On the choice of pressure that gives AlGa2InSb4 (Pmm2) a desired lattice parameter b

For AlGa2InSb4 (Pmm2), the aim is to find the pressure at which the lattice parameter b comes to 4.376 Å within 0.010 Å. Calculations with PBEsol, carried out in the unnamed plane-wave code, settle the matter. The calculations, however, can be carried out only at the settings 0, 2, 4 and 6 GPa, and the answer must therefore be sought among these values.

We begin at 0 GPa, where the calculation gives 4.405 Å.

It is known that pressure usually shortens the lattice parameters. With the current value too high, this fixes the side on which the search must continue, and the run with 2 GPa returned 4.352 Å. No available setting gives a result within the tolerance. The target 4.376 Å falls between the results for the neighbouring settings 0 GPa and 2 GPa, yet both remain too far from it. Of these, 2 GPa comes closest, at 4.352 Å. Interpolating linearly between them, the target would be reached near 1.1 GPa.